For GdYP2 (R-3m), the in-plane stress depends on the biaxial strain in the (0001) plane. Using PBEsol in VASP 6.6.1, we search for the biaxial strain in the (0001) plane that gives 2.733 GPa, within 0.300 GPa. Consider only -2.4, -1.2, +1.2 and +2.4 %, since runs at any other setting are not possible here.

At +2.4 %, the calculation yields 3.578 GPa. The current result is too high. It is known that more stretching needs more tensile stress. The search therefore moves to -1.2 %, which gives -1.957 GPa. Between -1.2 % and +2.4 % the value passes the target, so the next setting is +1.2 %. The result is 1.850 GPa. No available setting meets the tolerance. The target 2.733 GPa falls between the results for +1.2 % and +2.4 %, which are adjacent settings. The closest result is 3.578 GPa, at +2.4 %. A straight line between the two results gives about +1.8 % for the target.